Searching crystals with the rock-salt structure for a chosen maximum zone-centre phonon frequency without LO shift

The task is to pick from 8 crystals with the rock-salt structure the one whose maximum zone-centre phonon frequency without LO shift is 148 cm⁻¹, to within 20 cm⁻¹. Each candidate in turn is calculated with optB88-vdW, using SIESTA.

Earlier calculations give the mean nearest-neighbour distance of each candidate:

```
candidate  mean nearest-neighbour distance (Å)
HfC                                       2.32
TiC                                       2.17
TaC                                       2.24
ZrC                                       2.36
NbC                                       2.25
PbTe                                      3.30
KCl                                       3.12
PbS                                       3.02
```

In crystals with the rock-salt structure, a larger mean nearest-neighbour distance tends to come with a lower maximum zone-centre phonon frequency without LO shift. Earlier results show this, and it steers the next pick.

The first candidate is TaC. Its maximum zone-centre phonon frequency without LO shift comes out as 534 cm⁻¹.

The result exceeds the target, so a larger mean nearest-neighbour distance is needed. KCl has 3.12 Å and gives 152 cm⁻¹.

The target was 148 cm⁻¹, and this crystal meets it. We stop after two runs.